The task is to find a crystal with a band gap of 3.27 eV, within 0.10 eV. There are 11 crystals that contain oxygen to choose from. We calculate them one by one with PBE in Quantum ESPRESSO 7.5. The table shows the formation energy for each candidate. These values come from earlier calculations.

```
candidate                  formation energy (eV/atom)
Ba2La2CuO6 (I4/mmm)                           -2.4804
BaCaHf2O6 (P4/mmm)                            -3.2962
AlCo2O4 (spinel)                              -1.5276
Hf2WMoO10 (Cm)                                -2.5389
MgMnO3 (cubic perovskite)                     -1.6859
Na2Ca6BiSbO12 (R-3)                           -2.2341
RbLaZrHfO6 (Cm)                               -3.2168
YNbO4 (P2_1)                                  -3.0643
Hg2Pt2O7 (Fd-3m)                              -0.4060
MgZnGe4O10 (Amm2)                             -1.6680
AlGaO3 (I4/mcm)                               -1.9676
```

Earlier results for crystals that contain oxygen show a pattern. Those with a higher formation energy mostly have a smaller band gap. We use this to choose the next candidate.

The first candidate is Ba2La2CuO6. Its band gap comes out as 0.00 eV. This is too low. So we pick a crystal with a lower formation energy: BaCaHf2O6, with -3.2962 eV/atom. It gives 3.71 eV. Linear estimate puts the formation energy at about -3.1994 eV/atom, so RbLaZrHfO6 (-3.2168 eV/atom) is next. It gives 3.25 eV. With this crystal the search is complete.